# Matching a set bulk modulus within crystals that contain phosphorus

Among 12 crystals that contain phosphorus, the search looks for a bulk modulus of 73.03 GPa, within 2.00 GPa. Each candidate receives its own calculation with PET-OMAD-S in UPET. The following table gives the volume per atom of each candidate from earlier calculations.

```
candidate      structure  volume per atom (Å³)
GaTlAsP              R3m                 24.90
Ta2Nb3P5            Amm2                 15.50
In5Bi2AsP2            Cm                 30.34
Ga4Cu2P2SeS3          C2                 19.38
Y4Sb2AsP            P2/m                 25.58
Al4GaIn5As6P4         Pm                 24.35
CdSnBiP              R3m                 30.63
Al4BiP3             Amm2                 22.80
Ga2In2Sb3P         P-42m                 29.05
SrFe2P2           I4/mmm                 15.78
In6Sb2AsP3          P3m1                 28.75
Sc3Al3Ga2P8         Cmm2                 22.20
```

Among crystals that contain phosphorus, a larger volume per atom mostly goes with a lower bulk modulus, according to earlier results. The search uses this to choose candidates.

The search starts with Ga4Cu2P2SeS3, whose bulk modulus comes out at 78.88 GPa. That is too high, so the next candidate has a larger volume per atom: Al4BiP3, with a volume per atom of 22.80 Å³. It gives 67.44 GPa. The last two results, joined by a straight line, point to a volume per atom of about 21.13 Å³. Sc3Al3Ga2P8 (22.20 Å³) lies nearest and gives 74.86 GPa. With this match, the search concludes after three runs.